## Setting the biaxial strain in the (0001) plane to hit a target density for ZrHfMo4N6 (P312)

The density of ZrHfMo4N6 (P312) should come to 9.95 g/cm³, within 0.01 g/cm³. I searched for the biaxial strain in the (0001) plane that does this, using PBEsol in the unnamed plane-wave code. We can only run it at -1, -0.5, 0, +0.5 and +1 %.

At 0 %, the result was 9.80 g/cm³.

The value is too low. From physics, stretching a crystal usually lowers its density. So the next run uses −1 %. The result is 9.95 g/cm³.

This lies within the tolerance of the target. The search took two runs.